The aim is to find the thickness of a film with (100) faces at which NaZnAs (P4/nmm) has a mean nearest-neighbour distance of 2.6661 Å, to within 0.0050 Å. Calculations were carried out with PBEsol in GPAW. The available settings are limited to 4.1, 6.2, 8.2 and 10.3 Å.

A first calculation at 8.2 Å gives a value of 2.6436 Å.

A second run at 4.1 Å is needed to find the direction, since the value so far is too low. It returns 2.5727 Å.

The previous step increased the distance from the target. A run on the other side, at 10.3 Å, gives 2.6631 Å.

This agrees with the target of 2.6661 Å within the tolerance, and the search ends after three runs.